## WS2 (R3m): the number of layers required for a prescribed band gap

Calculations at the PBE+D3(BJ) level in GPAW were used to locate the number of layers at which WS2 (R3m) attains a band gap of 1.371 eV, to within 0.050 eV. Runs can be carried out only at 1, 2, 3 and 5 layers, with no intermediate settings.

The first run, at 5 layers, gives 0.931 eV. With the first run placed at one end of the range of settings and its result too low, all remaining candidates lie on a single side. Among them, 3 layers comes next, and it gives 1.133 eV. Moving in the same direction to 2 layers, since the last step had not gone far enough, we find 1.365 eV. This agrees with the target of 1.371 eV within the tolerance, and the search therefore ends here.